### The mean nearest-neighbour distance of MgCd2O3 (P-3m1) as a function of the biaxial strain in the (0001) plane

The task is to find the biaxial strain in the (0001) plane that brings the mean nearest-neighbour distance of MgCd2O3 (P-3m1) to 2.2692 Å, within 0.0020 Å. Each run is a calculation with PBE in VASP. The choice of setting is limited. A run can be made at -2, -1, 0, +1 and +2 % only.

The first run, at 0 %, gives 2.2755 Å. The current value is too high. We recall that stretching a crystal usually moves its atoms apart. This points to -2 % as the next setting, and the calculation gives 2.2556 Å. A straight line through the two latest results suggests about -0.6 %. Since -1 % is the nearest setting, we run there. It gives 2.2655 Å. No available setting meets the target. The results for -1 % and 0 % enclose 2.2692 Å, yet both fall outside the tolerance. Of these, -1 % comes nearest, with 2.2655 Å. Linear interpolation places the target at about -0.6 %.

For reference, the runs are listed below in the order in which they were made.

| strain (%) | mean nearest-neighbour distance (Å) |
|---|---|
| 0 | 2.2755 |
| -2 | 2.2556 |
| -1 | 2.2655 |